The task: find the strain along [100] under uniaxial stress at which SrCa2Ti3O9 (Amm2) has a mean nearest-neighbour distance of 1.959 Å, to within 0.002 Å. Each run is a PBEsol calculation in VASP. Only the settings -4.5, -3, -1.5 and 0 % are available for runs.

Start with −3 %: the result is 1.974 Å. So far the result is too high. We know that stretching a crystal usually moves its atoms apart, so we move to −4.5 % and get 1.960 Å. This is within the tolerance, so the search stops here.